We look among 10 crystals that contain iridium for a density of states near the Fermi level of 1.245 states/eV per atom within 0.040 states/eV per atom, calculating one candidate after another with PBE+rVV10L in VASP. Each structure was first relaxed with PBE. The table gives the known mean atomic mass for every candidate.

| candidate | structure | mean atomic mass (u) |
|---|---|---|
| Mn6CoIrN2 | Fm-3m | 61 |
| PtIrO4 | Cmmm | 75 |
| Ti2Pt3Ir3B2 | P4mm | 128 |
| Mn6FeIrN2 | Fm-3m | 61 |
| Fe2Ni5Ir | I4/mmm | 75 |
| Mn6NiIrN2 | Fm-3m | 61 |
| Mn3Ir | P6_3/mmc | 89 |
| Al2CuIr | Cmme | 77 |
| ScIr2 | cubic Laves | 143 |
| LaIrGe3 | I4mm | 110 |

Among crystals that contain iridium, a higher mean atomic mass has mostly gone with a lower density of states near the Fermi level in earlier results, and the choice follows this. First: PtIrO4, giving 0.701 states/eV per atom. Too low. Next is Mn6CoIrN2, whose mean atomic mass is lower (61 u). Result: 1.248 states/eV per atom. This matches 1.245 states/eV per atom within the tolerance, so this crystal is the one looked for.